### Setting biaxial strain in the (0001) plane for a target Fermi velocity in HfTe2 (CdI2 type)

Which biaxial strain in the (0001) plane gives HfTe2 (CdI2 type) a Fermi velocity of 5.092 ×10⁵ m/s? The tolerance is 0.060 ×10⁵ m/s. Runs with PBE+D3(BJ) in VASP settle this. Each run must use one of the settings -2, -1, 0, +1 and +2 %.

The first run, at +1 %, gives 4.761 ×10⁵ m/s. The result is too low. A second point is needed to find the direction. At 0 % the value is 5.083 ×10⁵ m/s. This is close enough to the target. No further runs are needed.